At what strain along [100] under uniaxial stress does MgVO2 (C2/m) attain a mean nearest-neighbour distance of 2.053 Å, to within 0.001 Å? Calculations with PBEsol in VASP are used to answer this. Calculations are available only at the following settings: -1, 0, +1 and +2 %.

Starting at 0 %, one obtains 2.061 Å. So far the value is too high. It is known that stretching a crystal usually moves its atoms apart. The search therefore moves to −1 %, and the result is 2.053 Å. The result lies within the tolerance, so the search is concluded.